Target: density of Ni8SiGe3 (P-6m2) equal to 9.235 g/cm³, tolerance 0.020 g/cm³. Variable: pressure. Method: r2SCAN. Program: VASP. Runs are available only at the following settings: 0, 4, 8 and 12 GPa.

The initial calculation at 8 GPa yields 9.076 g/cm³. As pressure raises the density, a value that is too low indicates on which side to continue. The next run uses 12 GPa and yields 9.222 g/cm³. The result agrees with the target of 9.235 g/cm³ within the tolerance. The search is complete after two runs.